We search for the biaxial strain in the (001) plane at which the band gap of Hf2VAlO8 (I-4) reaches 1.645 eV within 0.004 eV, using PBE calculations in GPAW. The available settings are limited to 0, +1.2, +2.4 and +3.6 %.

We start at 0 % and obtain 1.698 eV.

Since the first run starts from the edge of the range and gives too high a value, the search can only move one way. The run with +1.2 % follows and gives 1.675 eV.

A linear estimate from the last two runs places the target near +2.8 %. We run the closest available setting, +2.4 %, and obtain 1.647 eV.

The search therefore ends after three runs, since the result falls within the tolerance.

The following table collects every run from this section, in the order of execution.

| strain (%) | band gap (eV) |
|---|---|
| 0 | 1.698 |
| 1.2 | 1.675 |
| 2.4 | 1.647 |